The question here is which strain along [1-100] under uniaxial stress gives Si3GeSnC3 (R3m) a volume per atom of 13.90 Å³, within 0.01 Å³, and we settled it with PBEsol calculations in VASP. The available runs are restricted to -0.5, 0, +0.5 and +1 %, and intermediate settings were not computed.

A first calculation at 0 % yields 13.86 Å³. So far the result is too low. Because stretching a crystal usually gives it more volume, the search continued with +0.5 % and obtained 13.90 Å³. The target is reached at +0.5 %, with a value of 13.90 Å³, after two runs.